We want a density of 5.979 g/cm³ for Zr2TiO6 (P-3m1), within 0.010 g/cm³. The setting to change is the pressure. All runs are PET-MAD-S 1.6+D3(BJ) calculations in UPET. The choice is limited to 0, 3, 6 and 12 GPa. A run at a setting in between is not possible.

We begin with 12 GPa and obtain 6.111 g/cm³. With the value too high, and knowing that pressure raises the density, we choose 6 GPa. This run gives 5.980 g/cm³. The result lies within the tolerance of the target value. We stop.